Search among crystals that contain vanadium for a target density

This section describes a search among 9 crystals that contain vanadium for a density of 3.4 g/cm³, with a tolerance of 0.2 g/cm³. Calculations are performed with r2SCAN in VASP 6.6.1, one candidate at a time. Known values of the mean atomic mass for the candidates are collected in the table below.

| candidate | mean atomic mass (u) |
|---|---|
| ZrV2Si2 (I4/mmm) | 49.9 |
| MgVF5 (C2/c) | 24.3 |
| Ti2VWS8 (Cmm2) | 48.9 |
| ZrTiVN (P-6m2) | 51.0 |
| TaNb3VN5 (R3m) | 58.1 |
| VCl2 (fluorite) | 40.6 |
| MgNbVO6 (Cm) | 29.3 |
| TaNb2VN4 (Pmm2) | 59.2 |
| TiVW2C2 (Pm) | 81.8 |

The choice of candidates is guided by earlier results for crystals that contain vanadium, in which a higher mean atomic mass mostly goes with a higher density.

The first candidate is MgNbVO6, for which a density of 4.2 g/cm³ is obtained. A lower mean atomic mass is sought in the next candidate because the last result lies above the target. This leads to MgVF5, with 24.3 u, which gives 3.3 g/cm³. The target is thereby met within the tolerance, and this crystal is taken as the one looked for.